## Ga3InAs4 (Amm2) and its maximum zone-centre phonon frequency without LO shift: a scan of biaxial strain in the (001) plane

To find the biaxial strain in the (001) plane giving Ga3InAs4 (Amm2) a maximum zone-centre phonon frequency without LO shift of 232.9 cm⁻¹ (tolerance 1.0 cm⁻¹), a series of PBEsol calculations was carried out in VASP 6.6.1. The settings open to calculation are limited to 0, +1.5, +3 and +4.5 %.

A first run at 0 % yields 252.9 cm⁻¹. With the first result too high at an end of the range, only one side of the settings was left to try. Setting +3 % came next and yielded 239.2 cm⁻¹. The last two runs, joined by a straight line, reach the target at approximately +4.4 %. The next run is therefore at +4.5 %, which gives 233.4 cm⁻¹. This lies within the tolerance, so the search ends here.